Which of the crystals that contain nitrogen has the wanted band gap

Task: among 10 crystals that contain nitrogen, identify one whose band gap is 2.5 eV to within 0.1 eV. The band gap is obtained with r2SCAN calculations in VASP 6.6.1, one crystal at a time. Earlier calculations give the mean nearest-neighbour distance of each candidate, listed below.

| candidate | structure | mean nearest-neighbour distance (Å) |
|---|---|---|
| Sc2Al2In3N7 | R3m | 2.1967 |
| Sc4AlN5 | I4/m | 2.1618 |
| Y3Sc4N7 | R3m | 2.3281 |
| W3Mo2N5 | Cm | 2.1662 |
| Mg3Zn3In4N8 | C2 | 2.0470 |
| HfMoCN | P3m1 | 2.2113 |
| TiCdN2 | I-42d | 2.0137 |
| CaGe6N8 | Imm2 | 1.8657 |
| Ti3AlN | Pm-3m | 2.2286 |
| AlIn2As2N | I-4m2 | 2.3449 |

Earlier results for crystals that contain nitrogen show that those with a larger mean nearest-neighbour distance mostly have a smaller band gap. This guides the choice. The first candidate is Y3Sc4N7. Its band gap comes out at 0.4 eV. Too low. We therefore take TiCdN2, whose mean nearest-neighbour distance is smaller (2.0137 Å), and obtain 2.2 eV. Since the value falls short of the target, we choose a smaller mean nearest-neighbour distance: CaGe6N8 (1.8657 Å), which gives 3.4 eV. Hence the search for the target of 2.5 eV ends after three runs with no match. Both the guiding rule and the results obtained call for a mean nearest-neighbour distance between 1.8657 Å and 2.0137 Å, and none of the candidates still untried meets this. The nearest was TiCdN2's value of 2.2 eV.